Among 9 crystals that contain zinc, we look for one with a mean nearest-neighbour distance of 1.93 Å, to within 0.03 Å. Each candidate is calculated in turn with r2SCAN, using VASP.

Each candidate's mean atomic mass is known in advance. Here they are.

| candidate | mean atomic mass (u) |
|---|---|
| ZnGeAs2 (P-4m2) | 72 |
| MgZnCd3Te5 (Cm) | 106 |
| ZnPb2O3 (C2/m) | 88 |
| Zn3Se2S (Imm2) | 64 |
| LiZnF3 (Pnma) | 26 |
| ZnSnO2 (I-42d) | 54 |
| ZnAg2SiTe4 (I-4) | 102 |
| Zn2Sn2SbAs3 (C2) | 89 |
| Zn2SiH2O5 (Imm2) | 24 |

Earlier results for crystals that contain zinc show that those with a higher mean atomic mass mostly have a larger mean nearest-neighbour distance, and this guides the choice.

Our first choice is ZnGeAs2. The result is 2.44 Å. Too high. The next candidate, LiZnF3, has a lower mean atomic mass of 26 u and gives 1.94 Å. The search is complete after two runs, since this crystal meets the requirement.